Search among crystals of four elements for a set maximum zone-centre phonon frequency without LO shift

Which of these 14 crystals of four elements has a maximum zone-centre phonon frequency without LO shift of 402.49 cm⁻¹, within 30.00 cm⁻¹? We calculate the maximum zone-centre phonon frequency without LO shift one candidate at a time, using PET-OMAD-S in UPET.

Earlier calculations give the volume per atom of each candidate:

```
candidate           volume per atom (Å³)
Hf2Ta3V3C8 (Pm)                     10.5
MgZnCdS3 (P3m1)                     22.1
HfTi2Mo3N6 (P3m1)                   10.0
Na2TiWO6 (R3)                       11.3
Cs2InAgI6 (P4/mmm)                  40.3
TiTaCN (P3m1)                       10.5
NbSbAs2I2 (Imm2)                    30.0
MgHgTeSe (Pmm2)                     30.6
KNaPdH4 (I-4m2)                     15.7
Sc2GaInN4 (R-3m)                    11.1
AlIn3SbN3 (Pmm2)                    17.8
CsBaI2Cl (Pmmm)                     48.6
Cd6Hg2Se5S3 (R3m)                   21.5
Si3Ge2SnC2 (Cmm2)                   16.3
```

The choice follows a trend seen in earlier results. For crystals of four elements, those with a larger volume per atom mostly have a lower maximum zone-centre phonon frequency without LO shift. Run 1 is Hf2Ta3V3C8. The maximum zone-centre phonon frequency without LO shift comes out at 750.42 cm⁻¹. The result is above target. We move to a larger volume per atom and pick Cd6Hg2Se5S3 (21.5 Å³). Result: 233.84 cm⁻¹. By a straight line through the last two results, the target lies near 17.9 Å³ in volume per atom. AlIn3SbN3 is closest at 17.8 Å³. It gives 572.80 cm⁻¹. The search ends here without a match. The expected volume per atom lies between 17.8 Å³ and 21.5 Å³. This follows from the data collected and the rule used to pick candidates. The untried candidates all lie outside this range. Cd6Hg2Se5S3 came closest, with 233.84 cm⁻¹.